# Looking through crystals of space group Amm2 that contain antimony for a target value of maximum zone-centre phonon frequency without LO shift

Target: a maximum zone-centre phonon frequency without LO shift of 199.1 cm⁻¹, within 20.0 cm⁻¹, for one of 11 crystals of space group Amm2 that contain antimony. Calculations are done one at a time with PBE in VASP 6.6.1.

Listed below is the mean atomic mass of every candidate, known in advance.

```
candidate    mean atomic mass (u)
AlB3Sb2P2                    45.6
In4SbP3                      84.2
Ga3InSb4                    101.4
AlIn3Sb2P2                   84.6
AlB3SbP3                     34.3
Li2NbSbO6                    32.5
Ga3InSb2As2                  89.7
AlIn3SbP3                    73.3
Al4Sb3As                     68.5
Al4SbAs3                     56.8
Al4SbP3                      40.3
```

Choice of candidate uses a trend from earlier results: among crystals of space group Amm2 that contain antimony, those with a higher mean atomic mass mostly have a lower maximum zone-centre phonon frequency without LO shift. Beginning with Ga3InSb2As2 gives 219.5 cm⁻¹. Since the value is too high, a crystal with a higher mean atomic mass is chosen next. This is Ga3InSb4, with 101.4 u, and it gives 200.5 cm⁻¹. This is the crystal that was looked for, so the search stops here.